The mean nearest-neighbour distance of 13 crystals that contain nickel is calculated one candidate at a time, with PBEsol in the unnamed code, until one reaches 2.467 Å within 0.010 Å.

Each candidate is listed with its known mean atomic mass:

```
candidate	mean atomic mass (u)
In2Ni4CuAg (Pm)	79
Ni3Sn2 (Pnma)	83
NiP (Cmcm)	45
MnFeNi3Pd3 (Pmmm)	76
NiAu2Sn3 (R-3c)	135
In2NiCl4 (I4/mmm)	61
NiCu2O4 (I4_1/a)	36
Fe3Ni8Au (Pmmm)	70
MnFe2Ni9 (P-3m1)	58
CeNiAs (P6_3/mmc)	91
Al4Ni3Ag (P4/mmm)	49
Ni8PtRu3 (C2/m)	81
TaNi6Ir2Si3 (Pm)	83
```

The choice is guided by earlier results for crystals that contain nickel: a higher mean atomic mass usually comes with a larger mean nearest-neighbour distance.

1. For MnFeNi3Pd3, the first candidate, the mean nearest-neighbour distance is 2.544 Å.
2. This is too high, so the next candidate has a lower mean atomic mass: In2NiCl4, with 61 u. It gives 2.524 Å.
3. Too high. Next is a crystal with a lower mean atomic mass: MnFe2Ni9, at 58 u. It gives 2.462 Å.

That is close enough to the target, and this crystal is the one looked for.